For CdTe (wurtzite), the question was at which thickness of a film with (10-10) faces its ionisation energy would equal 5.414 eV, to within 0.005 eV. Runs with LDA in GPAW 26.7.0 were made to answer it. Only the settings 3.9, 7.9, 11.8 and 15.7 Å were available for the runs.

The first run, at 15.7 Å, gave 5.384 eV.

At the outermost setting the value was too low. This left the settings on one side only, and of these 7.9 Å was taken next. It gave 5.415 eV. This was within the tolerance, and the search ended there.